We seek, among 9 crystals of space group P-3m1 that contain nitrogen, a crystal whose minimum direct gap equals 1.865 eV to within 0.080 eV. Each candidate is computed in turn with LDA in GPAW. All structures had previously been relaxed at the r2SCAN level. Each candidate's mean atomic mass, available beforehand, is tabulated below.

| candidate | mean atomic mass (u) |
|---|---|
| Al2GaN3 | 28 |
| SrCa2N2 | 39 |
| Sc2InN3 | 41 |
| Hf2SN2 | 83 |
| BaMg2N2 | 43 |
| Hf2N2O | 80 |
| Al7InN8 | 26 |
| BaHfN2O8 | 39 |
| Hf2SeN2 | 93 |

Within crystals of space group P-3m1 that contain nitrogen, previous results link a higher mean atomic mass mostly to a smaller minimum direct gap. The next candidate is chosen with this in mind. For Al2GaN3, the first candidate, the calculated minimum direct gap is 3.881 eV. Next is Hf2N2O, whose mean atomic mass of 80 u is higher. Its result is 2.023 eV. Following a straight line through the last two results points to a mean atomic mass of roughly 84 u. The nearest candidate, Hf2SN2 with 83 u, gives 1.841 eV. This identifies the crystal sought, which concludes the search.